One candidate at a time, PBE calculations in VASP give the minimum optical phonon frequency of 16 crystals of space group R3, with the aim of reaching 66.4 cm⁻¹ within 5.0 cm⁻¹.

Earlier calculations give the following volume per atom for each of the candidates.

```
candidate	volume per atom (Å³)
Al3GaS6	17.808
MgCdSn2O6	12.582
Hf3Si3N8	11.844
TaWMoN3	10.508
Mg2TiGeO6	10.300
NaLiNb2S6	20.975
AlGaIn2O6	11.039
Li2TiMoO6	10.363
Sc2AlN3	12.640
GaIn3O6	12.410
LuAlGa2O6	10.543
Li2ZrTeO6	11.044
LuAl2GaO6	10.207
LaScBi2O6	15.966
ScIn3O6	12.956
Fe3RuSi4	11.631
```

Since earlier results for crystals of space group R3 show that those with a larger volume per atom mostly have a lower minimum optical phonon frequency, the volume per atom of each candidate offered a guide to where its minimum optical phonon frequency would lie.

Starting with Li2TiMoO6, the calculation gives 153.1 cm⁻¹.

The result is too high. Turning to a larger volume per atom, the next candidate is LaScBi2O6 (15.966 Å³), which gives 69.5 cm⁻¹.

With this, the search has found the crystal it was looking for after two runs.